The question is at which share of S replaced by Se the mean nearest-neighbour distance of Zn7HgS8 (Pm) reaches 2.4082 Å, within 0.0060 Å. We answer it with PBE calculations in VASP 6.6.1. The runs can only be carried out at the following settings: 0, 12.5, 50, 87.5 and 100 %.

The starting point is 0 %, with a result of 2.3691 Å.

Because the opening run was made at an extreme setting and already gave a value that is too low, the search can only move in one direction. We continue with 50 %, which yields 2.4069 Å. That is close enough to the target, and no further run is needed.